This section asks what pressure brings the lattice parameter a of GaCo (CsCl type) to 2.824 Å. A tolerance of 0.004 Å applies, and the calculations use r2SCAN in the unnamed plane-wave code. Calculations are available only at 0, 5, 10, 15 and 20 GPa.

At 0 GPa, the first calculation gives 2.844 Å. The value so far is too high. It is known that pressure usually shortens the lattice parameters. The next run therefore uses 10 GPa, which gives 2.802 Å. A straight line through the last two runs reaches the target at about 4.8 GPa. The nearest available setting is 5 GPa, which gives 2.822 Å. With this value the target is reached within the tolerance. The search is complete.